# Finding the thickness of a hydrogen-capped film with (110) faces that gives SiGe (zinc blende) a wanted electron affinity

We want the electron affinity of SiGe (zinc blende) to come to 3.21 eV, within 0.02 eV, by changing the thickness of a hydrogen-capped film with (110) faces. Calculations with PBE in GPAW show when it does. The choice is limited to 5.9, 9.9, 13.9 and 17.8 Å, the only settings at which runs can be made.

We start at 17.8 Å and get 3.58 eV. The first result, taken at an end of the range, was too high. That leaves settings on one side only, so we go on with 13.9 Å, which yields 3.53 eV. The result moved toward the target but did not reach it. Going further, to 9.9 Å, gives 3.44 eV. Right direction, but not far enough. The next run, at 5.9 Å, gives 3.20 eV. This meets the target within the tolerance, and the search ends.